This search finds the pressure for which ZnHgS2 (P3m1) reaches a density of 6.376 g/cm³, with a tolerance of 0.010 g/cm³. Runs use PBEsol in the unnamed plane-wave code. Permitted settings for the runs are 0, 1, 2 and 3 GPa. Intermediate values are not available.

Run 1 is at 3 GPa: 6.456 g/cm³. Pressure raises the density. As the value is too high, 2 GPa is the next setting to try. It gives 6.374 g/cm³. This is close enough to 6.376 g/cm³. The search is complete. An interpolation between runs puts the exact value of 6.376 g/cm³ near 2.02 GPa.